We search 8 crystals of space group P-3m1 that contain silicon for a density of 8.8 g/cm³, with a tolerance of 0.1 g/cm³, calculating one candidate at a time with SCAN in VASP. We already know the mean atomic mass of all the candidates. The values are listed below.

| candidate | mean atomic mass (u) |
|---|---|
| Ni2PtSi6 | 53 |
| CoNi2Si6 | 38 |
| Si3Sn | 51 |
| Ru3Si2 | 72 |
| SrAl2Si2 | 40 |
| Ni2RuSi6 | 43 |
| Si3C | 24 |
| YAl2Si2 | 40 |

To guide the choice, we rely on earlier results for crystals of space group P-3m1 that contain silicon: where the mean atomic mass is higher, the density is mostly higher as well.

1. We start with Ni2RuSi6. Its density is calculated to be 5.3 g/cm³.
2. The value lies below the target, and the next choice is therefore Ru3Si2, with a higher mean atomic mass of 72 u. Its result is 8.8 g/cm³.

The target of 8.8 g/cm³ is met within the tolerance, so this is the crystal we wanted.